Which of the crystals of space group R3m has the required effective hole mass

Which of 11 crystals of space group R3m has an effective hole mass of 0.24 mₑ, within 0.04 mₑ? To answer this, we calculate the effective hole mass of one candidate after another with WC in SIESTA.

The minimum direct gap of each candidate is known from earlier calculations and is listed in the following table.

| candidate | minimum direct gap (eV) |
|---|---|
| NaSbSeO | 1.78 |
| SnPbSeS | 1.23 |
| Zn3Cd2SeS4 | 1.37 |
| HfPbO2F2 | 3.50 |
| CdSnTeSe | 0.90 |
| Mg2ZnCdO4 | 1.51 |
| Zn3Be2Se2S3 | 2.16 |
| ScZnInO4 | 1.83 |
| SrZrO3 | 3.69 |
| Mg2Cd3Te5 | 1.13 |
| B5Sb4As | 0.86 |

Earlier results for crystals of space group R3m show that those with a larger minimum direct gap mostly have a larger effective hole mass as well. This guides the choice of the next candidate.

Starting with NaSbSeO, we obtain 1.15 mₑ. The result exceeds the target. We therefore turn to B5Sb4As, whose minimum direct gap is smaller at 0.86 eV, and obtain 0.21 mₑ. The value is within the tolerance of the target, and this crystal is the one sought.